The question is this. At what biaxial strain in the (0001) plane does the volume per atom of B2PN (R3m) reach 8.866 Å³, within 0.020 Å³? We answer it with GFN1-xTB calculations in tblite. Runs are only possible at -2.4, -1.6, -0.8 and 0 %.

At 0 %, the starting point, the value is 8.973 Å³.
So far the value is too high. Since stretching a crystal usually gives it more volume, the search moves to -0.8 %. The result is 8.853 Å³.
This meets the target of 8.866 Å³. We stop here.